The aim was to find the pressure that brings the Fermi velocity of GaTlTeSe (P4mm) to 6.7 ×10⁵ m/s, within a tolerance of 0.1 ×10⁵ m/s, on the basis of LDA calculations carried out in GPAW 26.7.0. Structural relaxation preceded these calculations and was done with PBEsol. Runs can be carried out only at 0, 2, 4, 6 and 8 GPa, with no intermediate settings.

At 0 GPa, the initial run returns 6.5 ×10⁵ m/s.

With the first run placed at one end of the range of settings and its result too low, all remaining candidates lie on a single side. Among them, 2 GPa comes next, and it gives 6.7 ×10⁵ m/s. This value is within the tolerance, so the search ends after two runs.